We look for the pressure that brings the change in volume per atom of KTaS3 (R3m) to −6.7 %, to within 0.3 %, with PBEsol calculations run in Quantum ESPRESSO. Runs can be done only at 2, 4, 6 and 8 GPa.

At 2 GPa, the first result is −2.7 %.

The first run used an end setting of the range and its result was too high, so only settings on one side remain. The next is 4 GPa, which gives −4.9 %.

A linear estimate based on the last two runs gives about 5.6 GPa. The closest setting available is 6 GPa, with −6.8 %.

That meets the target −6.7 % within the tolerance. Search complete after three runs.